### Screening of crystals that contain lithium for a target band gap

Sought: a crystal, out of 13 crystals that contain lithium, whose band gap is within 0.2 eV of 7.5 eV. Method: PBE+D3(BJ). Program: SIESTA 5.4.2. One candidate per run. The volume per atom of each candidate, known from earlier calculations, is listed below.

```
candidate,structure,volume per atom (Å³)
LiBr,NiAs type,19.760
Li3As,P6/mmm,20.798
Li6IClO2,P4/mmm,12.529
LiBO2,I-42d,7.184
LiLaF4,P-6m2,12.259
Li2S,antifluorite,14.766
Li3LaBi2,P-3m1,23.367
LiAgCl2,R-3m,18.765
Ba2NaLiP2,P-62m,26.389
Li5BrCl4,I4/mmm,16.792
Li2Bi2SO3,Imm2,19.145
Li2CuBr3,P-3m1,19.469
Li2CuF4,P2_1/c,9.917
```

Among crystals that contain lithium, a larger volume per atom mostly goes with a smaller band gap, according to earlier results. The choice of the next candidate follows this trend.

The search begins with Li6IClO2, for which the calculated band gap is 4.4 eV. Too low. Moving to a smaller volume per atom, LiBO2 (7.184 Å³) is calculated next and gives 7.4 eV. This meets the target within the tolerance, and the search among the crystals ends here.